I looked for the strain along [1-100] under uniaxial stress that brings the minimum direct gap of MgO (wurtzite) to 3.19 eV, within 0.01 eV, using PBE+D3(BJ) in CP2K and trying one setting after another. The settings open to us are -2.4, -1.6, -0.8 and 0 %, and no other values can be run.

My starting point was 0 %, and the result there was 3.15 eV.

With the first run at the very end of the range and its value too low, there was just one direction left to go. -0.8 % came next and gave 3.18 eV.

Since this lies within the tolerance, the search was complete after two runs.